**Selecting from phosphorus-doped crystals a crystal with a required substitution energy**

Which of 11 phosphorus-doped crystals has a substitution energy of 1.08 eV, within 0.04 eV? To find out, the substitution energy was calculated for one candidate after another with PET-OMat-S+D3(BJ) in UPET 0.3.1. Earlier calculations give the change in volume per atom for every candidate, as shown in the following table.

```
candidate   crystal structure                     defect  change in volume (%)
WMoTeS3                  P3m1  P-doped, cell of 24 atoms                −1.208
Sb2TeSeS                  P-1  P-doped, cell of 30 atoms                −1.033
Cd2HgS3                  P3m1  P-doped, cell of 36 atoms                 0.165
In4Te2SeS                P3m1  P-doped, cell of 32 atoms                −0.289
Zn3Cd2SeS4                R3m  P-doped, cell of 30 atoms                 0.434
ZrTiSeS3                 P3m1  P-doped, cell of 24 atoms                −1.149
BiSbSe2I2              Pmn2_1  P-doped, cell of 24 atoms                −1.225
Al2SeS                  P-6m2  P-doped, cell of 32 atoms                 0.273
Cd5Te4S                   R3m  P-doped, cell of 30 atoms                −1.864
MgTe                 wurtzite  P-doped, cell of 36 atoms                −1.618
In4TeSe2S                P3m1  P-doped, cell of 32 atoms                −0.379
```

Among phosphorus-doped crystals, previous results show that the substitution energy is mostly higher where the change in volume per atom is larger, so the choice was guided by the change in volume per atom.

The calculation for P-doped Zn3Cd2SeS4, the first candidate, gives 2.12 eV. Since the result is too high, I moved to P-doped MgTe, whose change in volume per atom is smaller at −1.618 %, and this gives 1.05 eV. As this falls within the tolerance, this crystal is the one sought, and no further crystals were examined.